**Searching among crystals that contain gallium for a wanted band gap**

Using HSE06@PBE in GPAW 26.7.0, we calculate the band gap of one candidate at a time, looking among 9 crystals that contain gallium for one that gives 1.95 eV within 0.09 eV. Before these calculations, the crystal structures had been relaxed with a different method, LDA. Here is the mean atomic mass of each candidate, known before the search begins.

```
candidate         mean atomic mass (u)
GaSbO4 (P3_121)                     43
GaN (wurtzite)                      42
GaBSbP (P3m1)                       58
GaInS3 (Cm)                         56
AlGaInN3 (P2_1)                     42
GaIn2AsP2 (Imm2)                    73
Ga2Cd3SiO8 (Cm)                     45
GaIn3N4 (Cm)                        59
Al3Ga4As7 (Cm)                      63
```

Earlier results tell us something helpful about crystals that contain gallium: those with a higher mean atomic mass mostly have a smaller band gap. We let this guide the search.

The first candidate is GaIn3N4, and its band gap comes out as 1.06 eV. To bring the value up toward the target, we try Ga2Cd3SiO8, with a lower mean atomic mass of 45 u. The result is 2.27 eV. Too high. The next candidate should have a higher mean atomic mass, so we take GaInS3, at 56 u, and get 1.91 eV. This lies within the tolerance, so the search ends with this crystal.